# Looking through crystals of two elements for the required density

The task is to find, among 11 crystals of two elements, a crystal whose density is 5.03 g/cm³ to within 0.10 g/cm³. Each candidate is calculated separately using the unnamed code with revPBE.

The mean atomic mass of each candidate is already known and is listed below.

<table>
<tr><th>candidate</th><th>mean atomic mass (u)</th></tr>
<tr><td>MnS (zinc blende)</td><td>43</td></tr>
<tr><td>SnS (Cmcm)</td><td>75</td></tr>
<tr><td>NiPt (P4/mmm)</td><td>127</td></tr>
<tr><td>CrB2 (P6/mmm)</td><td>25</td></tr>
<tr><td>InSb3 (Fm-3m)</td><td>120</td></tr>
<tr><td>SnTe (CsCl type)</td><td>123</td></tr>
<tr><td>GeSe (rock salt)</td><td>76</td></tr>
<tr><td>GaSb (I-4m2)</td><td>96</td></tr>
<tr><td>GaSb (zinc blende)</td><td>96</td></tr>
<tr><td>SnAs (rock salt)</td><td>97</td></tr>
<tr><td>NaCl (CsCl type)</td><td>29</td></tr>
</table>

To choose the next candidate, I relied on earlier results for crystals of two elements: in these, a higher mean atomic mass mostly comes with a higher density. I started with GeSe. Its density comes out as 5.42 g/cm³. The value is above the target. I therefore chose SnS, with its lower mean atomic mass of 75 u, and got 5.04 g/cm³. This crystal is the one that matches the target of 5.03 g/cm³, so the search is complete.